**Finding the biaxial strain in the (0001) plane that gives SiC (P3m1) a desired mean nearest-neighbour distance**

The aim here is to find the biaxial strain in the (0001) plane at which SiC (P3m1) has a mean nearest-neighbour distance of 1.8939 Å to within 0.0003 Å. We address this with r2SCAN in VASP 6.6.1. Runs are available at -1.5, 0, +1.5 and +3 % and at no other settings.

A first run at 0 % returns 1.8842 Å. The value so far is too low. Since stretching a crystal usually moves its atoms apart, the next run moved to +1.5 %, which gave 1.8932 Å. The direction was right, but the step was too small. A run at +3 % gives 1.8949 Å. Between +1.5 % and +3 %, two neighbouring settings, the result passes through 1.8939 Å, yet neither run is within the tolerance. We therefore report +1.5 % as the closest, at 1.8932 Å, and note that linear interpolation gives about +2.1 %.